This search goes through 14 sheets that contain bromine to find an electron affinity of 3.656 eV, within 0.100 eV. We calculate the electron affinity with PBE in Quantum ESPRESSO for one crystal at a time.

For each candidate, the band gap is already known from earlier calculations:

```
candidate,band gap (eV)
CrCoS2Br2,0.2
Cu2ReBr6,0.5
CrSBr,0.4
CuBr,1.5
LiAlBr4,3.2
SnPbBr4,2.2
InBr3,2.9
InBr,2.4
Sr3CaCd4Br16,3.2
HgBr2,2.1
CaBr2,5.0
CrBrO,0.5
LiCuBr2,2.3
HfBrN,2.1
```

The choice follows a trend from earlier results for sheets that contain bromine: those with a larger band gap mostly have a smaller electron affinity.

We begin with SnPbBr4 and obtain 4.318 eV. A larger band gap should bring the value down, so we try LiAlBr4 (3.2 eV) and find 3.633 eV. This crystal is therefore the one the search looks for.